The search looks among 10 crystals of three elements for one with a band gap of 2.04 eV, within 0.06 eV. Each candidate is calculated in turn with SCAN in VASP 6.6.1. Structure relaxation was done earlier, with PBEsol. The table below gives the known mean atomic mass of every candidate.

```
candidate	structure	mean atomic mass (u)
ScInN2	R3m	46.9
AlNi6Sb	Pmm2	62.6
Al5Sb4P	Imm2	65.3
Zr5SiN8	F-43m	42.6
CdPbO2	P2_1/m	87.9
YNbO4	P-4m2	41.0
Zn4Al5Au	Cm	59.3
InAlN2	Pmn2_1	42.5
Fe2Co3Pt	Cmmm	80.6
ZrNbSi4	Amm2	49.4
```

Earlier results for crystals of three elements suggest a rule. A higher mean atomic mass mostly comes with a smaller band gap. Candidates were chosen with this in mind.

The first calculation, for ScInN2, gives 1.62 eV.

This is too low. A crystal with a lower mean atomic mass is next. This is YNbO4, with a mean atomic mass of 41.0 u. It gives 2.08 eV.

This crystal is therefore the one sought.